For GaAlN2 (P3m1) we set out to find the biaxial strain in the (0001) plane at which its volume per atom reaches 11.20 Å³, within 0.02 Å³, by calculation with PET-OMat-S in UPET. Only the settings -1, -0.5, 0, +0.5 and +1 % were available for runs, and no values between them have been computed.

A first run at +1 % yielded 11.36 Å³. Since stretching a crystal usually gives it more volume, and the value found so far was too high, the search shifted to 0 %, where the result was 11.19 Å³. Since this is within the tolerance, the search was complete.